The task: find the biaxial strain in the (0001) plane at which Zn2SiSnO6 (R3) has an in-plane stress of 5.201 GPa, to within 1.000 GPa. We compute with rigid-ion Morse in LAMMPS. Runs are possible at -2.4, -1.2, +1.2 and +2.4 %, and at no other setting.

At +2.4 %, the first calculation yields 9.323 GPa.
The current result is too high. We use the fact that more stretching needs more tensile stress and choose +1.2 % as the next setting. This run gives 4.926 GPa.
We accept this result, since it falls within the tolerance around the target 5.201 GPa. The search ends after two runs.